This search asks which of 12 crystals that contain titanium has a density of states near the Fermi level of 0.422 states/eV per atom, within 0.020 states/eV per atom. We calculate the density of states near the Fermi level with AM05 in VASP 6.6.1, one candidate at a time.

The table below shows the mean nearest-neighbour distance of each candidate, as found in earlier calculations.

\begin{tabular}{lrr}
\hline
candidate & structure & mean nearest-neighbour distance (Å) \\
\hline
TiNb2N3 & P-3m1 & 2.1461 \\
Ti2VGe6 & C222 & 2.6162 \\
Ti4AlGeC2 & P-6m2 & 2.2685 \\
TiN & P6\_3/mmc & 2.0055 \\
TiVGe & I4/mmm & 2.5589 \\
TiAlRuW & F-43m & 2.6748 \\
Ti4C3N & R-3m & 2.1193 \\
Ti2VSi3 & Amm2 & 2.5760 \\
TiPdGe2 & Pmn2\_1 & 2.5729 \\
TiCoGe2 & Pmn2\_1 & 2.4374 \\
TiNbAl2Pt4 & P4/mmm & 2.7166 \\
Ti2CO & R-3m & 2.1108 \\
\hline
\end{tabular}

Among crystals that contain titanium, a larger mean nearest-neighbour distance mostly goes with a higher density of states near the Fermi level, according to earlier results. The search uses this to pick candidates.

1. We start with Ti2VSi3, whose density of states near the Fermi level comes out as 0.652 states/eV per atom.
2. To bring the value down, the next candidate is TiCoGe2, with a smaller mean nearest-neighbour distance of 2.4374 Å. It gives 0.590 states/eV per atom.
3. A linear estimate through the last two results gives a mean nearest-neighbour distance of about 2.0618 Å for the target. Ti2CO, at 2.1108 Å, comes closest among those left and yields 0.415 states/eV per atom.

This crystal meets the target, and the search ends.